## A wanted volume per atom for SiO2 (Fd-3m), reached by changing the strain along [001] under uniaxial stress

At which strain along [001] under uniaxial stress does the volume per atom of SiO2 (Fd-3m) come to 17.252 Å³? The tolerance is 0.005 Å³. Runs are done with PBE+D3(BJ) in Quantum ESPRESSO. Calculations can be done for 0, +1.2, +2.4 and +3.6 % and for no other settings.

Starting point: 0 %. Result: 17.214 Å³.
Current value: too low. Since stretching a crystal usually gives it more volume, the search moves toward +1.2 %. The run at +1.2 % gives 17.253 Å³.
This is within the tolerance. The search ends here.
An interpolated estimate for exactly 17.252 Å³: about +1.17 %.